### Matching a desired transverse speed of sound within a set of crystals of space group Pmmm that contain silicon

This section shows how to search a set of 12 crystals of space group Pmmm that contain silicon for a transverse speed of sound of 2.97 km/s, within 0.04 km/s. The transverse speed of sound of each candidate is calculated in turn with PET-OMat-S in UPET.

We start from earlier calculations, which provide the volume per atom of each candidate. The following table summarizes them.

```
candidate	volume per atom (Å³)
TaNbSi2	15.9
TiTaSi2	15.3
TiNbSi2	15.4
TiVSi2	13.8
ZrTa3Si4	16.4
ZrTiSi2	16.5
NbV3Si4	13.8
NbCoSi2	13.4
NbVW2Si4Ge4	14.7
Ti3NbSi4	15.1
Ti2V2PdSi3	13.9
Ti8Si7Ge	14.9
```

Among crystals of space group Pmmm that contain silicon, a larger volume per atom has mostly gone together with a lower transverse speed of sound in earlier results. This helps us decide which candidate to try next.

For the first run we choose NbVW2Si4Ge4, and obtain 3.83 km/s. This is too high, so we next choose a crystal with a larger volume per atom: ZrTa3Si4, whose volume per atom is 16.4 Å³. It gives 2.68 km/s. A straight line through the last two results places the target at a volume per atom of about 16.0 Å³. Of the remaining candidates, TaNbSi2 comes nearest, with 15.9 Å³, and it gives 2.98 km/s. This crystal meets the target within the tolerance, which concludes the search.